### Screening crystals that contain titanium for a given density of states near the Fermi level

The question was which of these 15 crystals that contain titanium reaches a density of states near the Fermi level of 0.96 states/eV per atom, give or take 0.05 states/eV per atom. I worked through them one by one with WC in Elk. Before these calculations I had relaxed the crystal structures with PBEsol.

For guidance I used the known mean atomic mass of each candidate, given in this table.

```
candidate	mean atomic mass (u)
TiMoN2 (P-6m2)	43.0
TiAlCoCu (P4mm)	49.3
TiGa (P4/mmm)	58.8
TiTa (CsCl type)	114.4
Ti3Ir (Pm-3n)	84.0
BaTi2Sb2S (P4/mmm)	84.8
HfTiC2 (P4/mmm)	62.6
TiMoH (Cm)	48.3
HfTi2CN2 (P-3m1)	52.4
ScTiH4 (R-3m)	16.1
Hf3TiC4 (Pm-3m)	78.9
TiCuAg (P3m1)	73.1
TiNiPtRu (P4mm)	100.7
Ti2SiGe (P2/m)	49.1
TiWN2 (P4/mmm)	64.9
```

I chose with one rule in mind: for crystals that contain titanium, earlier results show the mean atomic mass and the density of states near the Fermi level mostly rise together, so a higher mean atomic mass points to a higher density of states near the Fermi level.

First up was Hf3TiC4, at 0.14 states/eV per atom. That was too low. I tried TiTa next, with a mean atomic mass of 114.4 u, which is higher, and found 1.96 states/eV per atom. A linear estimate from the two latest results gives a mean atomic mass near 94.9 u. I picked TiNiPtRu, whose mean atomic mass of 100.7 u is closest, and found 1.07 states/eV per atom. The result exceeded the target, and a candidate with a lower mean atomic mass was chosen, BaTi2Sb2S at 84.8 u. This gave 0.95 states/eV per atom. So this is the crystal I was looking for, and I stopped after four runs.